# Finding a chosen transverse speed of sound among crystals of space group Cm

Here the question is which of 8 crystals of space group Cm gives a transverse speed of sound of 4.073 km/s. A deviation of 0.100 km/s is allowed. The transverse speed of sound is calculated candidate by candidate, using r2SCAN in VASP. Each candidate's mean nearest-neighbour distance comes from an earlier calculation. The table gathers these values.

```
candidate	mean nearest-neighbour distance (Å)
YScC3N6	1.4121
AlGa2Cd3As3Se3	2.4952
Cu2HgSiTe3S	2.4159
GaAlN2	1.9019
Si2GeO6	1.7991
GaAl3N4	1.8934
GaAgHg2Se3S	2.4480
SiGe	2.3812
```

For crystals of space group Cm, earlier results link two properties. When the mean nearest-neighbour distance is larger, the transverse speed of sound is mostly lower. The search follows this trend.

1. The first calculation is for AlGa2Cd3As3Se3. It gives a transverse speed of sound of 2.333 km/s.
2. This lies below the target. A smaller mean nearest-neighbour distance should help. GaAlN2 is taken next, with a mean nearest-neighbour distance of 1.9019 Å. The result is 5.050 km/s.
3. The value is too high. The next crystal, SiGe, has a larger mean nearest-neighbour distance: 2.3812 Å. It gives 4.021 km/s.

This is the crystal we were looking for.